The strain normal to the plane of Nb2C (CdI2 type) depends on the biaxial strain in the (0001) plane. We look for the biaxial strain in the (0001) plane that gives 0.300 %, within 0.060 %. For this we run PBEsol calculations in the unnamed plane-wave code. The runs are limited to -1, -0.5, +0.5 and +1 %.

The first setting tried is +0.5 %. It yields -0.309 %. The result so far is too low. We know that a crystal that is stretched in a plane usually gets thinner across it. So the next run uses -1 %. It gives 0.607 %.

A straight line through the last two runs reaches the target at about -0.50 %. The nearest available setting is -0.5 %. It gives 0.308 %. This result matches 0.300 % within the tolerance. So the search is complete.